### Finding the share of O replaced by S at which ZrTi3O8 (Cm) reaches a target formation energy

The task is to find the share of O replaced by S at which ZrTi3O8 (Cm) has a formation energy of −3.2099 eV/atom, to within 0.1000 eV/atom. Calculations with PBEsol, performed in GPAW, provide the answer. Calculations can be carried out only at the following settings: 0, 12.5, 50, 87.5 and 100 %.

The first run, at 100 %, gives −1.2652 eV/atom. An initial value above the target, obtained at the limit of the range, left settings on only one side to try. Next was 50 %: −2.1434 eV/atom. The last step went in the right direction but not far enough, so the next run is made further on, at 12.5 %. It gives −2.8378 eV/atom. The direction is correct, yet the step was too small. We proceed to 0 % and obtain −3.1875 eV/atom. This agrees with the target of −3.2099 eV/atom within the tolerance, which concludes the search after four runs.